We want the strain along [100] under uniaxial stress at which CsGeI2Br (Pmmm) has a uniaxial stress of −0.483 GPa, to within 0.050 GPa. The runs below use PBE in VASP. For this question, the choice is limited to -2, -1, +1 and +2 %, since those are the only settings at which runs are possible.

Starting at +1 %, we obtain 0.245 GPa.

At this point the result is too high. It is known that more stretching needs more tensile stress. Following that, the next run uses −2 %, and the value there is −0.508 GPa.

This falls inside the tolerance, so no further runs are needed. In total the search took two runs.

An interpolation between the runs places an exact −0.483 GPa at about −1.90 %.